## Minimum direct gap target across crystals that contain gallium

Search across 13 crystals that contain gallium. Target minimum direct gap: 2.26 eV ± 0.08 eV. Each candidate is run with r2SCAN in the unnamed plane-wave code.

Earlier calculations supply mean nearest-neighbour distance for all candidates, listed below.

```
candidate,structure,mean nearest-neighbour distance (Å)
Al2Ga2InSb5,R3m,2.6770
Al3Ga2Sb5,C2,2.6628
Sr2GaSbO6,P4/mmm,2.0909
Ga2InAs3,P6_3mc,2.4857
Al4GaN5,R-3m,2.0311
Y2GaInN4,R-3m,2.3220
Ga4SbAs3,Amm2,2.4772
RbGaSbH,P3m1,2.1672
Zn2GaAgTe4,I-42m,2.6579
YGaIn2O6,P-6m2,2.0769
Ga4GeSb2Se,I-42m,2.5173
GaInBN3,P3m1,1.7863
Y3Sc2GaN6,C2/m,2.2561
```

Guide for the selection: in earlier results for crystals that contain gallium, mean nearest-neighbour distances and minimum direct gaps mostly move in opposite directions. First candidate: Sr2GaSbO6. Minimum direct gap: 2.03 eV. The result is below target, so Al4GaN5, with a smaller mean nearest-neighbour distance of 2.0311 Å, is next. It gives 4.90 eV. Line through the last two results: mean nearest-neighbour distance ≈ 2.0861 Å. Nearest candidate left is YGaIn2O6 at 2.0769 Å. It gives 2.27 eV. The result is close enough to 2.26 eV, so this crystal is the one. Search finished.